Here we go through 12 crystals that contain boron, calculating the minimum direct gap of one at a time with PBE in Quantum ESPRESSO 7.5, until one reaches 4.0 eV within 0.1 eV. All calculations start from structures relaxed with PBEsol. The known mean atomic mass of each candidate is given in the following table.

```
candidate,structure,mean atomic mass (u)
Al5B2P7,Imm2,27
Sc2BN3,P3m1,24
Na4BN2Cl,P4/mmm,21
Al2BN3,P-3m1,18
B2SbAs,R3m,55
B2SbAs,P3m1,55
Al2B2PN3,P3m1,19
GaB3P2N2,P3m1,24
Y2GaBN4,P3m1,39
Al3B2N5,R3m,17
BSb,wurtzite,66
Al3BN4,P-43m,18
```

Among crystals that contain boron, a higher mean atomic mass has in earlier results mostly gone with a smaller minimum direct gap, and we use this to pick the next candidate.

We start with Na4BN2Cl, which gives 1.1 eV. Since the value is too low, we move to Al3B2N5, which has a lower mean atomic mass (17 u). The result is 4.0 eV. So this is the crystal that matches the target of 4.0 eV, and the search ends.